**Finding the right biaxial strain in the (110) plane for a chosen in-plane stress in Cu2ZnSnSe4 (I-42m)**

Calculations with PBEsol, run in the unnamed plane-wave code, are used here to find the biaxial strain in the (110) plane that brings the in-plane stress of Cu2ZnSnSe4 (I-42m) to 1.181 GPa within 0.200 GPa. Here the choice is restricted: a run can be set up at -2, -1, +1 and +2 %, but nowhere else.

A first calculation is made at -2 %. It returns -2.283 GPa. The result so far is too low, and physics points the way: more stretching needs more tensile stress. Moving accordingly to -1 % gives -1.117 GPa. A straight line through the last two runs reaches the target at about +1.0 %. The nearest available setting is +1 %, which gives 1.099 GPa. This lands close enough to the target of 1.181 GPa, and the search stops there.